We search 12 films with (11-20) faces that contain phosphorus for an ionisation energy of 5.095 eV within 0.050 eV. The ionisation energy of each candidate is calculated separately with PBEsol in GPAW 26.7.0.

Previous calculations give the band gap of all candidates. They are shown in the following table.

\begin{tabular}{lrrr}
\hline
candidate & crystal structure & film & band gap (eV) \\
\hline
MgCd2AsP(11-20) & P3m1 & 4.2 Å & 0.95 \\
Zn2PI(11-20) & R3m & 8.1 Å & 1.93 \\
AlGeP(11-20) & P3m1 & 9.8 Å & 0.32 \\
InBP2(11-20) & R3m & 5.4 Å & 0.20 \\
In3AsP2(11-20) & P3m1 & 4.2 Å & 1.64 \\
Mg2PCl(11-20) & P-6m2 & 11.2 Å & 1.49 \\
CdSiP2(11-20) & R3m & 7.8 Å & 0.50 \\
GaInP2(11-20) & R3m & 4.0 Å & 1.86 \\
AlIn2P2N(11-20) & P3m1 & 5.8 Å & 0.64 \\
In3SbAsP(11-20) & P3m1 & 4.3 Å & 1.43 \\
K4ZnP2(11-20) & R-3m & 8.4 Å & 0.37 \\
B3AsP2(11-20) & P3m1 & 9.8 Å & 0.35 \\
\hline
\end{tabular}

Earlier results are available for films with (11-20) faces that contain phosphorus. They show that the ionisation energy mostly rises with the band gap, so a larger band gap points to a higher ionisation energy. This guides the selection.

For InBP2(11-20), the first candidate, the ionisation energy is 4.311 eV.

The value lies below the target. The next choice is MgCd2AsP(11-20), with a larger band gap of 0.95 eV. It gives 4.942 eV.

Too low a result calls for a larger band gap. The candidate In3SbAsP(11-20), at 1.43 eV, gives 5.092 eV.

This crystal meets the target within the tolerance. The search is complete.